This search goes through 10 crystals that contain tin looking for an elastic constant C12 of 99 GPa within 4 GPa. The elastic constant C12 of each candidate comes from a separate PET-OMAD-S calculation in UPET 0.3.1.

Here is the volume per atom for each candidate, as found in earlier calculations.

```json
[
  {"candidate": "NaSn", "structure": "P4/mmm", "volume per atom (Å³)": 25.2},
  {"candidate": "Rb2SnI6", "structure": "Fm-3m", "volume per atom (Å³)": 41.7},
  {"candidate": "CdSnN2", "structure": "R3m", "volume per atom (Å³)": 15.7},
  {"candidate": "Si2Ge3Sn2C", "structure": "R3m", "volume per atom (Å³)": 21.3},
  {"candidate": "ZrNi2Sn", "structure": "Heusler", "volume per atom (Å³)": 15.1},
  {"candidate": "CuAuSn2", "structure": "R3", "volume per atom (Å³)": 20.4},
  {"candidate": "Li2WSnO6", "structure": "P4/m", "volume per atom (Å³)": 11.3},
  {"candidate": "GeSnO3", "structure": "cubic perovskite", "volume per atom (Å³)": 12.9},
  {"candidate": "Sn2SeS3", "structure": "R-3m", "volume per atom (Å³)": 23.7},
  {"candidate": "Cu2AuPdSn2", "structure": "I4mm", "volume per atom (Å³)": 17.0}
]
```

Previous results for crystals that contain tin show elastic constant C12 mostly decreasing as volume per atom increases, so the candidates are chosen with that in mind.

Our first calculation is for Li2WSnO6, with a result of 111 GPa. Above target. Going to a larger volume per atom, we calculate GeSnO3 (12.9 Å³) and get 98 GPa. The result lies within the tolerance, which makes this crystal the answer.